Adjusting pressure to reach a target Fermi velocity for Fe2NiRu (P4/mmm)

At which pressure does the Fermi velocity of Fe2NiRu (P4/mmm) come to 2.19 ×10⁵ m/s within 0.01 ×10⁵ m/s? This was determined from a series of LDA calculations performed with VASP. All calculations used structures that had been relaxed beforehand with PBE. Runs are available at 0, 5, 10, 15 and 20 GPa and at no other settings.

The initial setting of 0 GPa results in 1.71 ×10⁵ m/s.

An undershoot at the very first run, which used the outermost setting, leaves a single direction open. Moving one step in that direction, to 5 GPa, gives 2.13 ×10⁵ m/s.

The change is in the correct direction but too small. A run at 15 GPa, further along, gives 2.22 ×10⁵ m/s.

The last two values, joined by a straight line, point to about 11.7 GPa. Since 10 GPa is the closest available setting, it was used next and gives 2.19 ×10⁵ m/s.

As this falls within the tolerance, the search stops, having taken four runs in total.